The aim is to find which of 13 crystals of three elements has a longitudinal speed of sound of 6.64 km/s to within 0.10 km/s. Candidates are taken one at a time and calculated with PET-OMAD-S in UPET.

The table below gives the volume per atom for each candidate, taken from earlier calculations.

| candidate | structure | volume per atom (Å³) |
|---|---|---|
| Al3As2P | I-4m2 | 22.0 |
| Ti3Ru4Si | Im-3m | 13.6 |
| Al2AsP | R3m | 21.6 |
| La2Be3P4 | P-6m2 | 21.7 |
| SrB2C2 | I4/mcm | 11.6 |
| MgZnTe2 | P-4m2 | 30.6 |
| Ga4As3N | P-43m | 19.4 |
| Sc3PbSe4 | Pm-3m | 22.0 |
| RbMgF3 | cubic perovskite | 13.4 |
| KCuP | P6_3/mmc | 22.0 |
| TaAl2W5 | P-4m2 | 15.5 |
| SnSiO4 | I4_1/amd | 10.7 |
| HfNb7N8 | Cmmm | 10.6 |

In crystals of three elements, as earlier results show, the longitudinal speed of sound mostly decreases as the volume per atom becomes larger. This served as our guide in the search.

We start with TaAl2W5, which gives 5.02 km/s. To bring the value up, we take HfNb7N8, which has a smaller volume per atom (10.6 Å³). This gives 7.22 km/s. The next candidate is chosen with a straight line through the last two results, which meets the target at a volume per atom of about 11.9 Å³. This is closest to SrB2C2 (11.6 Å³), which gives 8.23 km/s. With SrB2C2 the value went the wrong way, contrary to the rule of thumb. This shows that the volume per atom alone does not decide the result, and the search goes on. To bring the value down, we take Ti3Ru4Si, which has a larger volume per atom (13.6 Å³). This gives 6.71 km/s. That matches the target of 6.64 km/s, and the search stops after four runs.